# Finding the pressure that gives Re3B (Cmcm) a target lattice parameter a

Here we search for the pressure that brings the lattice parameter a of Re3B (Cmcm) to 2.8842 Å within 0.0010 Å, using PET-OMat-S in UPET. Keep in mind that runs are possible only at 0, 3, 6 and 9 GPa.

The starting run at 0 GPa comes out at 2.8990 Å. The current value is too high, and since pressure usually shortens the lattice parameters, we choose 6 GPa for the next run. It yields 2.8842 Å. With this, we are within the tolerance of the target, and no further runs are needed.